Setting the share of As replaced by Sb to reach a wanted volume per atom for InAs (zinc blende)

Here is a search problem. For InAs (zinc blende), at which share of As replaced by Sb does the volume per atom come to 29.95 Å³ within 0.30 Å³? The runs use PBE in CP2K. Only the settings 0, 25, 50, 75 and 100 % are open to us, so we work with these.

The first run, at 25 %, gives 31.63 Å³.

Since the result is too high and one point says nothing about the trend, we also try 0 %. This gives 29.96 Å³.

We are within the tolerance now, and the search stops.